### SnSiO4 (Pmmm): pressure needed for a given lattice parameter c

At which pressure does the lattice parameter c of SnSiO4 (Pmmm) reach 6.291 Å, within 0.009 Å? r2SCAN calculations in VASP 6.6.1 answer this. Calculations are available only at 0, 5, 10 and 20 GPa.

Starting at 0 GPa, the run gives 6.466 Å. The last result is too high. As pressure usually shortens the lattice parameters, the next candidate is 5 GPa, whose run gives 6.412 Å.

A linear estimate through the last two points gives about 16.2 GPa, so the next run is at 20 GPa. It yields 6.287 Å. This value is close enough to 6.291 Å, so no further runs are needed. Total: three runs.